Using PBE in CP2K 2026.2, the thickness of a film with (0001) faces is varied until the surface energy of WSi2 (P6_422) lies within 0.01 J/m² of 1.95 J/m². The available settings were limited to 4.4, 6.6, 8.9 and 11.1 Å.

Starting at 6.6 Å, the calculation gives 2.01 J/m².

A second run at 8.9 Å is needed, because the value is too high and one point alone does not show the direction. It gives 1.95 J/m².

This is within the tolerance, and the search ends after two runs.